To find a crystal among 14 crystals of three elements whose mean nearest-neighbour distance equals 2.43 Å within 0.04 Å, we calculated the mean nearest-neighbour distance candidate by candidate using r2SCAN in the unnamed plane-wave code. The known values of the mean atomic mass for the candidates are collected in the following table.

```
candidate     structure  mean atomic mass (u)
Ti2CS          P6_3/mmc                  35.0
NbAl2Ir           I-4m2                  84.8
WSiGe            P4/nmm                  94.9
PtIrSi     half-Heusler                 138.5
Ba2GeO4            Pnma                  58.8
B6Sb5P             P31m                  58.7
SrHgBr3             R3c                 105.6
CaRu2P2          I4/mmm                  60.8
In2CuO4          spinel                  51.0
Nb4CS3             P3m1                  60.0
Sb2Te2S          P2_1/m                 106.2
InSnBi             I4mm                 147.5
Ag2SeBr6          Fm-3m                  86.0
InRu2Pb3           Fmmm                 156.4
```

Earlier results for crystals of three elements show that those with a higher mean atomic mass mostly also have a larger mean nearest-neighbour distance, and this trend guided the choice among the candidates.

The search started with SrHgBr3, whose mean nearest-neighbour distance comes out as 3.04 Å. This is above the target, so we turned to a crystal with a lower mean atomic mass, namely In2CuO4 (51.0 u), which gives 2.07 Å. A straight line through the last two results puts the target at a mean atomic mass of about 71.3 u. Of the candidates left, CaRu2P2 comes nearest, with 60.8 u. It gives 2.49 Å. The value exceeds the target, and we therefore selected B6Sb5P, whose mean atomic mass of 58.7 u is lower. Its calculation gives 2.13 Å. This is below the target, so we turned to a crystal with a higher mean atomic mass, namely Nb4CS3 (60.0 u), which gives 2.41 Å. The crystal thus meets the target of 2.43 Å within the tolerance and is the one the search was aimed at.